At which strain along [001] under uniaxial stress does the band gap of Al2GaInN4 (Cm) reach 1.492 eV, within 0.010 eV? This was determined by PBE+D4 calculations in CP2K. Runs can be carried out at 0, +1.5, +3 and +4.5 % and at no other settings.

A first calculation at +4.5 % gives a value of 1.389 eV. With the first run at the outermost setting and its value too low, only settings on the opposite side are left to consider. The next run, at +3 %, gives 1.487 eV. This result is close enough to the target, within the stated tolerance, and the search ends at this point.